The share of Ni replaced by Li at which the lattice parameter a of MgInNi2 (I4/mmm) reaches 4.36 Å within 0.02 Å is sought. It is determined by PBE calculations with Quantum ESPRESSO. Only 0, 25, 50, 75 and 100 % are supported as settings for new runs.

A first run is made at 50 %, giving 4.49 Å. Too high. A second run at 75 % is needed to establish the direction and gives 4.56 Å.

A straight line through the last two runs reaches the target at about 4 %. The nearest available setting is 0 %, which gives 4.36 Å. The target of 4.36 Å is thus met within the tolerance, and the search is concluded after three runs.

For reference, the runs are tabulated below in the order of execution.

| share replaced (%) | a (Å) |
|---|---|
| 50 | 4.49 |
| 75 | 4.56 |
| 0 | 4.36 |